My aim was to find a crystal among 11 crystals with the Heusler structure with a transverse speed of sound of 2.485 km/s, allowing a deviation of 0.050 km/s. Each candidate was calculated separately with PBEsol in Quantum ESPRESSO 7.5. The table below lists the mean nearest-neighbour distance of each candidate, taken from earlier calculations.

| candidate | mean nearest-neighbour distance (Å) |
|---|---|
| ScAlCu2 | 2.649 |
| ScInNi2 | 2.676 |
| Mg2AgSb | 3.005 |
| NbV2W | 2.670 |
| Ba2AuP | 3.360 |
| CuRh2Sn | 2.653 |
| LiAl2Rh | 2.590 |
| LiIn2Pt | 2.817 |
| ScAlPd2 | 2.728 |
| ZrAlCu2 | 2.671 |
| ScGaCu2 | 2.636 |

For crystals with the Heusler structure, earlier results suggest that the transverse speed of sound is mostly lower when the mean nearest-neighbour distance is larger. I used this rule to pick candidates.

My first calculation was for Ba2AuP, with a result of 1.871 km/s. This was too low, so I chose a crystal with a smaller mean nearest-neighbour distance next: Mg2AgSb, whose mean nearest-neighbour distance is 3.005 Å. It gave 1.984 km/s. Because the result was too low, I looked for a smaller mean nearest-neighbour distance and chose LiIn2Pt at 2.817 Å. I got 1.843 km/s. For LiIn2Pt, the value went in the wrong direction, which shows that the mean nearest-neighbour distance alone does not decide the result. I kept on with the search. To bring the result up, I went to ScGaCu2, which has a smaller mean nearest-neighbour distance (2.636 Å). Its result was 2.520 km/s. This crystal is the one I was looking for, so the search ended there.